**Which of the crystals that contain silicon has the target minimum direct gap?**

Among 12 crystals that contain silicon, we want one whose minimum direct gap comes to 8.06 eV, within 0.20 eV. Calculations run one candidate at a time with HSE06@PBE in GPAW. For the structures, we relied on a prior relaxation with r2SCAN.

The mean atomic mass of each candidate is known beforehand and is shown below.

```
candidate,structure,mean atomic mass (u)
Si7Ge,P-4m2,34
SrGaSiH,P3m1,47
RuSi,P2_13,65
HfSi3PbO9,P-6c2,44
MgSiSb2O8,Amm2,35
Si7SnC8,P3m1,26
SiO2,P3_221,20
Si3Ge3N8,Cc,30
Zn4SiSnO8,F-43m,38
HfSi2GeO8,C2,36
SiGe3,R3m,61
SiS2,P6_222,31
```

Past results for crystals that contain silicon point the way: a higher mean atomic mass has mostly come with a smaller minimum direct gap, and the choice follows from that.

First up is SiS2, with a minimum direct gap of 3.02 eV. Too low a value calls for a lower mean atomic mass. The candidate SiO2, with 20 u, is calculated next and gives 8.09 eV. That matches the target of 8.06 eV, and the search ends after two runs.